Calculations with PET-MAD-S 1.6 in UPET 0.3.1 are used to find, among 12 crystals of space group Cm that contain sulfur, a crystal whose density equals 4.83 g/cm³ to within 0.20 g/cm³. Only one candidate is calculated at a time. The table below summarizes the mean atomic mass of each candidate, which does not need to be calculated.

```
candidate	mean atomic mass (u)
Cd6SeS5	76.1
ScAlGaInS6	44.9
Ge2Sb2S5	61.0
ZnHg2Te2S	125.6
Zn3Cd5Se4S4	75.1
Zn4Se3S	66.3
Cs2RbKS6	58.3
Cd4TeSe2S	95.9
Pb2TeS	143.5
Cd10Te8SeS	112.8
Al4Se2SI	53.1
Tl3AsSeS2	118.7
```

Earlier results for crystals of space group Cm that contain sulfur show that those with a higher mean atomic mass mostly have a higher density. This was used to guide the choice of candidates.

A first calculation is performed for ZnHg2Te2S and yields a density of 7.04 g/cm³. Since the value is too high, the search moves to a lower mean atomic mass. For Cd6SeS5, with 76.1 u, 4.88 g/cm³ is obtained. As this value lies within the tolerance of the target, the search among the crystals was concluded with this candidate.